### Films with (010) faces: locating a crystal with a prescribed ionisation energy

We searched 14 films with (010) faces for a crystal whose ionisation energy equals 5.8 eV to within 0.1 eV, calculating one candidate at a time with PBEsol in VASP 6.6.1.

Earlier calculations had given the mean nearest-neighbour distance of every candidate. These values are collected in the following table.

```
candidate,crystal structure,film,mean nearest-neighbour distance (Å)
ScInCu2O4(010),C2/m,6.5 Å,1.8763
PtI2(010),P2_1/c,12.8 Å,2.5776
Nb2O5(010),Pmmn,6.4 Å,1.8713
Li2TiO3(010),C2/c,12.8 Å,1.9315
AlGaInSb3(010),Imm2,8.9 Å,2.6849
SnS(010),Pnma,8.0 Å,2.5574
Li5BrCl4(010),Immm,10.3 Å,2.4901
NbVO5(010),Cm,9.3 Å,1.7453
In3SbAsP(010),Cm,6.5 Å,2.6056
Ga2InSb2P(010),Imm2,4.3 Å,2.5205
PbSO3(010),P2_1/m,5.3 Å,1.7054
Ge2SnN4(010),P2_1/m,8.0 Å,1.8381
ZnCdSe2(010),Cm,4.1 Å,2.4216
Mg2SeS(010),Pmmn,5.3 Å,2.5703
```

Earlier results for films with (010) faces showed that those with a larger mean nearest-neighbour distance mostly had a lower ionisation energy. This guided the choice of candidates. For ScInCu2O4(010), the first crystal calculated, the result was 4.7 eV. As the last result was too low, the search moved to a smaller mean nearest-neighbour distance and took PbSO3(010) (1.7054 Å), giving 6.2 eV. Fitting a straight line to the last two points gave a mean nearest-neighbour distance of roughly 1.7510 Å for the target. The candidate nearest to this, NbVO5(010) (1.7453 Å), gave 6.7 eV. The result of NbVO5(010) did not follow the expected trend and moved away from the target. This indicated that the mean nearest-neighbour distance did not account for everything, and the search proceeded. As the last result was too high, the search moved to a larger mean nearest-neighbour distance and took Nb2O5(010) (1.8713 Å), giving 5.8 eV. This matched the target of 5.8 eV within the tolerance, so this crystal was the one being looked for.